**Selecting from crystals that contain strontium by their band gaps**

Among 15 crystals that contain strontium, we look for one whose band gap comes to 1.414 eV, allowing 0.100 eV. The band gap is obtained with PBEsol in Quantum ESPRESSO 7.5, candidate by candidate. For every candidate the formation energy is already known from earlier calculations. The table below collects these values.

| candidate | structure | formation energy (eV/atom) |
|---|---|---|
| SrCaSn2O6 | Amm2 | −2.1970 |
| SrFePt | Imma | −0.2493 |
| BaSr2Ru3O9 | P4/mmm | −1.8618 |
| SrPH | R3m | −0.7890 |
| Sr2ClF3 | R3m | −3.5715 |
| Sr3Cu2O5 | Immm | −2.0218 |
| SrPb3Te4 | Pm-3m | −0.7012 |
| BaSrSi2N4 | Cmc2_1 | −1.3070 |
| SrLa2TiO6 | R32 | −3.0086 |
| SrCaNi4As4 | C2/m | −0.6801 |
| NaSrP | half-Heusler | −0.7965 |
| BaSrAlGa3 | P3m1 | −0.4325 |
| Sr3Fe2CoO6 | P4/mmm | −1.9798 |
| Sr2RuPbO6 | I4/m | −1.8001 |
| Sr2HfPbO6 | P4/m | −2.6212 |

In the search that follows, one guide is the trend seen earlier for crystals that contain strontium: where the formation energy is higher, the band gap is mostly smaller. A first calculation, for Sr2RuPbO6, yields a band gap of 0.000 eV. Below the target as it is, this result calls for a crystal with a lower formation energy. The choice falls on Sr2HfPbO6, with −2.6212 eV/atom, which gives 1.594 eV. A linear estimate from the two latest results places the target near a formation energy of −2.5285 eV/atom. Among the remaining candidates, SrCaSn2O6 (−2.1970 eV/atom) is closest, and its result is 1.353 eV. Since this falls within the tolerance, the search is complete and this crystal is the answer.